Which of 14 crystals that contain lead has a minimum direct gap of 2.579 eV, within 0.090 eV? We calculated the minimum direct gap with WC in SIESTA, one candidate at a time. The mean nearest-neighbour distance of each candidate, known from earlier calculations, is listed in the following table.

| candidate | mean nearest-neighbour distance (Å) |
|---|---|
| HfTiPb2O6 (Amm2) | 2.04 |
| Pb4TeSe3 (Cmmm) | 3.08 |
| Zr2HfPb3O9 (Pm) | 2.12 |
| TiPb2O4 (I4/mmm) | 2.13 |
| Zr2TiPb3O9 (Cmmm) | 2.12 |
| HgPbTeSe (P3m1) | 2.80 |
| HgPbS2 (P3m1) | 2.61 |
| Li2PbO2 (C2/c) | 1.93 |
| MgPbS2 (P-4m2) | 2.58 |
| Pb2SeS (P4/mmm) | 3.02 |
| PbSbS2Br (C2/m) | 2.75 |
| Pb3TeSe2 (Immm) | 3.08 |
| ZnPbSeS (P3m1) | 2.55 |
| Cs2PbSe3 (C2/m) | 2.92 |

Earlier results establish a tendency within crystals that contain lead: those with a larger mean nearest-neighbour distance mostly have a smaller minimum direct gap. The candidates were chosen with this in mind. For HgPbS2, the first candidate, the calculation yields 1.198 eV. With the value below the target, the search moved to HfTiPb2O6, a crystal with a smaller mean nearest-neighbour distance (2.04 Å), which gives 2.583 eV. As this value matches the target within the tolerance, the search ends with this crystal, after two runs in total.